The minimum direct gap of Na3Sb (P6_3/mmc) is to be brought to 0.72 eV, within 0.01 eV, by choosing the thickness of a film with (0001) faces. The calculations use SIESTA 5.4.2 with PBE+D3. All structures used here had first been relaxed with r2SCAN. Calculations can be done at 4.8, 9.5, 14.3 and 19.1 Å and at no other setting.

The first value, obtained at 14.3 Å, is 0.64 eV. The value is too low. Since a single run does not show the direction, a second one follows at 19.1 Å and gives 0.61 eV. Moving the other way, since the last step led away from the target, the next run at 9.5 Å gives 0.72 eV. With this value the target of 0.72 eV is met, and no further run is needed.